Finding a wanted mean nearest-neighbour distance within crystals of space group C2/m

Among 10 crystals of space group C2/m, one with a mean nearest-neighbour distance of 2.733 Å, within 0.040 Å, was sought. Candidates were calculated one after another with PET-MAD-S 1.6 in UPET. The candidates and their known mean atomic masses are listed below.

```
candidate     mean atomic mass (u)
Ge6Te2Se3S                    80.0
CdPd2Pt                      130.1
MgZn2C3N6                     22.9
Ag2Au3Sn                     154.2
Na3Li3Br2Cl4                  32.6
TaNbW2                       160.4
Sc4BN5                        26.1
Cs4LiAgBi2                   133.1
Pb4TeSe3                     149.2
In2BSb2P                      85.8
```

Earlier data on crystals of space group C2/m linked a higher mean atomic mass with a larger mean nearest-neighbour distance in most cases. This relation, limited to crystals of space group C2/m, directed the search.

The first calculation, for Ag2Au3Sn, returned 2.844 Å.

The result lay above the target. The next candidate, Pb4TeSe3, had a lower mean atomic mass (149.2 u) and gave 3.119 Å.

The result for Pb4TeSe3 moved away from the target, against the rule of thumb, so the mean atomic mass was not all that counted. The search continued. Since the value exceeded the target, CdPd2Pt was chosen for its lower mean atomic mass of 130.1 u. Its result was 2.780 Å.

Since the value exceeded the target, Ge6Te2Se3S was chosen for its lower mean atomic mass of 80.0 u. Its result was 2.755 Å.

This was the crystal sought, and the search for 2.733 Å ended after four runs.